# Biaxial strain in the (0001) plane required for a given density of GeBiSb3Te7 (P3m1)

This section determines the biaxial strain in the (0001) plane required for GeBiSb3Te7 (P3m1) to reach a density of 6.609 g/cm³ within 0.009 g/cm³. All runs were performed in VASP at the r2SCAN+rVV10 level. The runs are restricted to the settings -1.5, -0.75, 0, +0.75 and +1.5 %.

The first setting tested was +0.75 %, giving 6.574 g/cm³. Because stretching a crystal usually lowers its density, a result that is too low indicates on which side the next setting lies. 0 % was therefore run, giving 6.615 g/cm³. The required value of 6.609 g/cm³ is reproduced within the tolerance. No further settings were tried. If exactly 6.609 g/cm³ is required, interpolation between the runs gives a setting of about +0.110 %.